At which pressure does K (bcc) attain a density of 1.684 g/cm³, within a tolerance of 0.040 g/cm³? Calculations with PET-OMAD-S in UPET are used to answer this. The set of admissible settings is restricted to 0, 2, 4 and 6 GPa.

At 0 GPa, the starting point, the calculation returns 0.921 g/cm³.

With the value too low, the relation that pressure raises the density determines the side on which to continue. The run at 4 GPa returns 1.498 g/cm³.

The straight line through the two latest results crosses the target at about 5.3 GPa. Accordingly, the next run is made at 6 GPa, the closest available setting. It gives 1.679 g/cm³.

The deviation from 1.684 g/cm³ is within the tolerance. The search is therefore complete after three runs.